Finding the pressure that gives Al3Ga5As8 (Cm) a chosen lattice parameter a

For Al3Ga5As8 (Cm), the question is at which pressure the lattice parameter a reaches 26.510 Å, within 0.040 Å. Calculations with PBEsol in GPAW 26.7.0 answer it one run at a time. The calculations can only be carried out at a fixed set of settings, namely 0, 2, 4 and 8 GPa.

Starting at 0 GPa, the calculation returns 27.303 Å. The value so far is too high. Since pressure usually shortens the lattice parameters, the next setting to try is 4 GPa, on the side this points to. It gives 26.868 Å. A linear estimate from the last two runs puts the target near 7.3 GPa. The nearest setting we can use is 8 GPa, and it yields 26.518 Å. The target of 26.510 Å has now been reached closely enough, and the search finishes after three runs.